Strain along [0001] under uniaxial stress needed for Nb2Mo2CN3 (P3m1) to reach a target transverse strain

Calculations with r2SCAN in VASP were run to find the strain along [0001] under uniaxial stress that brought the transverse strain of Nb2Mo2CN3 (P3m1) to 0.661 % within 0.060 %. The calculations could be set up at -2.4, -1.2, +1.2 and +2.4 % and at no other settings.

At +2.4 %, the initial run yielded -0.592 %. The last result was too low. The next setting, +1.2 %, was chosen on the side indicated by the fact that a crystal that is stretched in one direction usually shrinks across it. It gave -0.318 %.

A straight line through the last two runs reached the target at about -3.1 %. The nearest available setting was -2.4 %, which gave 0.701 %. The tolerance was met, and the search ended here.